Which of 16 crystals of three elements has a density of 2.557 g/cm³, within 0.200 g/cm³? We calculate the density for one candidate at a time. Each run uses r2SCAN+D3(BJ)-ATM in the unnamed code. The mean atomic mass is already known for each candidate. The table lists it.

| candidate | structure | mean atomic mass (u) |
|---|---|---|
| CeSnO4 | P4/mmm | 54 |
| SrSnO3 | Pnma | 51 |
| AlAgS2 | P6_3/mmc | 50 |
| ZrSnTe4 | P2/m | 120 |
| AlAgSe2 | P6_3/mmc | 73 |
| AlAgO2 | P6_3/mmc | 42 |
| GaAlAs2 | P3m1 | 62 |
| NbMoSi4 | C2/m | 50 |
| ZnBeTe2 | P-4m2 | 82 |
| LiAlO2 | P4_12_12 | 16 |
| Zn3BeTe4 | P-43m | 89 |
| InAu2Sn | P-3m1 | 157 |
| NaAlO2 | P4_12_12 | 20 |
| KAlO2 | P4_12_12 | 25 |
| SrTiO3 | cubic perovskite | 37 |
| BaTiO3 | Amm2 | 47 |

Earlier data on crystals of three elements help here. In these, the density is mostly higher where the mean atomic mass is higher. This tells us which candidate to try. We begin with SrTiO3, which gives 5.142 g/cm³. Too high. We move to a lower mean atomic mass and choose LiAlO2 (16 u). The result is 2.660 g/cm³. The value agrees with 2.557 g/cm³ within the tolerance. So this crystal is the one we wanted.